For Ni3Au3Sn2 (Pm), the biaxial strain in the (001) plane is sought at which the volume per atom comes to 15.778 Å³, with a tolerance of 0.006 Å³. Each run is an r2SCAN calculation in VASP. Calculations are available only at -0.8, 0, +0.8 and +1.6 %.

At 0 %, the starting point, the value is 15.745 Å³. So far the value is too low. It is known that stretching a crystal usually gives it more volume. The next run accordingly used +1.6 % and obtained 15.812 Å³.

A linear estimate from the last two runs places the target near +0.79 %. The closest setting that can be used is +0.8 %, and it yields 15.777 Å³. The result is close enough to 15.778 Å³ to lie within the tolerance, so the search stops here.